Locating the biaxial strain in the (0001) plane at which NbMoN2 (P-3m1) reached the desired mean nearest-neighbour distance

The search concerned NbMoN2 (P-3m1): at which biaxial strain in the (0001) plane would its mean nearest-neighbour distance be 2.203 Å, within 0.002 Å? It was carried out with r2SCAN in VASP. Calculations could be performed at -2, -1, 0, +1 and +2 %, and at these settings alone.

Starting at 0 %, the calculation gave 2.194 Å.

The current result was too low. As stretching a crystal usually moves its atoms apart, the setting was moved to +1 %, where the value came out at 2.203 Å. This result met the target of 2.203 Å within the tolerance, which ended the search after two runs.